**Which of the crystals with the rock-salt structure had the lattice parameter a we wanted**

The search ran over 9 crystals with the rock-salt structure, looking for a lattice parameter a of 6.40 Å within 0.07 Å. Candidates were calculated one after another with PBE in VASP. We already had the mean atomic mass for each candidate, as the table below shows.

| candidate | mean atomic mass (u) |
|---|---|
| HfB | 94.65 |
| PbTe | 167.40 |
| SnC | 65.36 |
| InAs | 94.87 |
| GeO | 44.31 |
| TcN | 55.50 |
| CdSb | 117.09 |
| LaN | 76.46 |
| MgSe | 51.64 |

Earlier work on crystals with the rock-salt structure had shown that a higher mean atomic mass mostly meant a larger lattice parameter a, so we chose accordingly.

We started with LaN, which gave 5.31 Å.

The value was too low. Next came CdSb, a crystal with a higher mean atomic mass (117.09 u), and it gave 6.03 Å.

Since the result was below the target, we moved to a higher mean atomic mass and took PbTe (167.40 u), which gave 6.56 Å.

The search came up empty. What we had computed, together with the rule behind the search, put the wanted mean atomic mass between 117.09 u and 167.40 u. When we went through the candidates not yet tried, none of them had a mean atomic mass in that interval. Our closest result was 6.56 Å, for PbTe.